Here the question is which of 11 crystals that contain sulfur has a bulk modulus of 87 GPa, within 3 GPa. To answer it, I calculate the bulk modulus with MACE-MPA-0 in MACE, one crystal at a time.

The following table lists the volume per atom for every candidate, as known from earlier calculations.

```
candidate	volume per atom (Å³)
In6TeC3S2 (Cm)	23.03
Al2In2S3O3 (R3)	14.62
CdHg2S3 (P3m1)	26.86
Cr2SO9 (Cmmm)	12.45
CsLuCdS3 (Cmcm)	29.10
ZnNiS4 (P2_1/c)	16.42
CrCuWS4 (P2/m)	20.06
Na2LiGa3Se3S3 (P31m)	19.98
MgZnCd2S4 (P3m1)	23.94
Mg3Se2S (Cmc2_1)	25.87
YTiSO2 (P4/mmm)	14.65
```

Earlier results on crystals that contain sulfur link a larger volume per atom to a lower bulk modulus in most cases, and I rely on that when picking candidates.

For CrCuWS4, the first crystal I calculate, the result is 48 GPa.

That is too low, so I turn to a crystal with a smaller volume per atom: Cr2SO9, whose volume per atom is 12.45 Å³. It gives 96 GPa.

The linear estimate from the last two results is a volume per atom of about 13.88 Å³. Among the remaining crystals, Al2In2S3O3 with 14.62 Å³ is nearest, and its result is 87 GPa.

That matches the target of 87 GPa, and I stop after three runs.